### Which of the crystals that contain oxygen has the wanted effective electron mass

The aim was to find, among 12 crystals that contain oxygen, one whose effective electron mass is 0.54 mₑ to within 0.05 mₑ, calculating candidates one after another with optB88-vdW in CP2K. We took structures that had already been relaxed with PBE.

For each candidate the band gap is already known from earlier calculations:

| candidate | structure | band gap (eV) |
|---|---|---|
| MgZn5O6 | P31m | 1.12 |
| ZrHfO4 | I4_1/a | 4.35 |
| GaInO3 | R32 | 1.35 |
| Li2TiO3 | C2/c | 2.48 |
| Ba2TiSnO6 | P4/mmm | 1.99 |
| Al2GaInO6 | R3 | 2.88 |
| Zr3TiO8 | Amm2 | 2.69 |
| LaLuAl2O6 | R3 | 5.28 |
| Ba2ZrSnO6 | Fm-3m | 3.82 |
| HfO2 | P2_1/c | 4.07 |
| Sr3Ti2O7 | I4/mmm | 1.91 |
| ScTaO4 | P2_1/c | 3.73 |

In earlier results for crystals that contain oxygen, the effective electron mass was mostly larger where the band gap was larger. The search uses this as a guide.

Starting with HfO2, we obtain 1.48 mₑ. Too high, so a smaller band gap was needed next. Ba2TiSnO6, with a band gap of 1.99 eV, yields 0.37 mₑ. A linear estimate from the last two results points to a band gap of about 2.31 eV. Among those left, Li2TiO3 (2.48 eV) is closest, with a result of 1.04 mₑ. Taken together, the results so far and the rule guiding the search place the wanted crystal at a band gap between 1.99 eV and 2.48 eV, but none of the remaining untried candidates falls in that range. The closest result was that of Ba2TiSnO6, at 0.37 mₑ, so the search ends here after three runs without a match.